Which pressure gives the lattice parameter a we want for ScGaN2 (P3m1)

Goal: find the pressure that brings the lattice parameter a of ScGaN2 (P3m1) to 3.3583 Å, give or take 0.0040 Å. Method: PET-OMat-S, code: UPET 0.3.1. Only 0, 5, 10 and 15 GPa are available as settings for a run.

At 0 GPa the result is 3.3879 Å.

Our last value was too high, and since pressure usually shortens the lattice parameters, we know where to look next. The run at 5 GPa gives 3.3565 Å.

The result lies within the tolerance, and we stop the search at this point.

For exactly 3.3583 Å, interpolation between the runs gives about 4.71 GPa.